The question here is at which strain along [010] under uniaxial stress the minimum direct gap of As2Se3 (C2/m) reaches 0.61 eV, within 0.01 eV. Calculations with rev-vdW-DF2 in VASP 6.6.1 are used to answer it. Within this work, runs are possible at -2, -1, 0, +1 and +2 % and at no other settings.

Starting at 0 %, the calculation gives 0.56 eV. One run does not reveal in which direction a higher value lies, so a second run is made at -2 %. The result is 0.61 eV. With this value inside the tolerance, the search is complete after two runs.